How to screen crystals of space group P-6m2 for a target density

In this example, the question is which of 9 crystals of space group P-6m2 has a density of 2.50 g/cm³, within 0.20 g/cm³. We calculate the density for one candidate at a time, using r2SCAN in VASP 6.6.1. As a starting point, the known mean atomic mass of every candidate is listed in the table below.

\begin{tabular}{lr}
\hline
candidate & mean atomic mass (u) \\
\hline
Sc2ZrS2N2 & 39.0 \\
ZrNb2 & 92.3 \\
NaCa4AsO3 & 34.0 \\
Cu3Au3Sn2 & 127.4 \\
Sr2IBrCl2 & 75.5 \\
La2Zn6SiPb3 & 110.0 \\
Cu2TeSe & 83.4 \\
Nb2VCN2 & 46.1 \\
KSn2AsBr2 & 85.2 \\
\hline
\end{tabular}

Here a trend helps: among crystals of space group P-6m2, a higher mean atomic mass mostly goes with a higher density, according to earlier results. This guides which candidate to try next. First on the list is La2Zn6SiPb3, which gives a density of 8.09 g/cm³. The value lies above the target. A crystal with a lower mean atomic mass is therefore next: Nb2VCN2, whose mean atomic mass is 46.1 u. It gives 7.41 g/cm³. That is too high, so next is a crystal with a lower mean atomic mass: NaCa4AsO3, at 34.0 u. It gives 2.43 g/cm³. Here we have found the crystal we wanted, after three runs.